Matching a wanted shear modulus within crystals that contain hafnium

One candidate at a time, PET-MAD-S 1.6 calculations in UPET give the shear modulus of 10 crystals that contain hafnium, until one reaches 181.5 GPa within 6.0 GPa.

The candidates and their formation energies, as found in earlier calculations, are these:

```
candidate    structure  formation energy (eV/atom)
Zr3HfIn6Au6      I-42m                     -0.3643
Hf4CdPt           C2/m                     -0.4037
HfTiSi4           F222                     -0.4768
Hf2ZnGeP4          I-4                     -0.3916
HfTaSiC            R3m                     -0.6796
ZrHfNb2N4        P-6m2                     -1.6541
Hf2CN           P4/mmm                     -1.5826
HfTa2MoC4          R3m                     -0.6468
HfNbP2           P-3m1                     -1.1554
HfTi2TaN4         Pmm2                     -1.7583
```

For crystals that contain hafnium, previous calculations show a trend: as the formation energy rises, the shear modulus mostly falls. A higher formation energy therefore suggests a lower shear modulus. The first candidate is Hf2CN, with a shear modulus of 166.9 GPa. This is too low, so a crystal with a lower formation energy is next: HfTi2TaN4, with -1.7583 eV/atom. It gives 193.4 GPa. A straight line through the last two results puts the target at a formation energy of about -1.6794 eV/atom. Of the remaining candidates, ZrHfNb2N4 comes nearest, with -1.6541 eV/atom, and it gives 178.2 GPa. The search stops here, since this crystal meets the requirement. It took three runs.